The share of Zn replaced by Cd that gives MgZnO2 (Pm) a chosen volume per atom

The question here is at which share of Zn replaced by Cd the volume per atom of MgZnO2 (Pm) reaches 12.50 Å³, within 0.10 Å³. It is answered with PBEsol calculations in Quantum ESPRESSO 7.5. For this question the available runs cover 0, 33.3, 66.7 and 100 % only.

The first run, at 66.7 %, gives 13.21 Å³.

The value is too high so far, and with a single data point the direction is not yet known. The second run, at 100 %, comes out at 13.98 Å³.

A straight line through the last two runs reaches the target at about 36 %. The nearest available setting is 33.3 %, which gives 12.51 Å³.

The result lies within the allowed deviation from the target, so the search ends after three runs.

The following table gathers all of these runs in the order in which they were carried out.

| share replaced (%) | volume per atom (Å³) |
|---|---|
| 66.7 | 13.21 |
| 100 | 13.98 |
| 33.3 | 12.51 |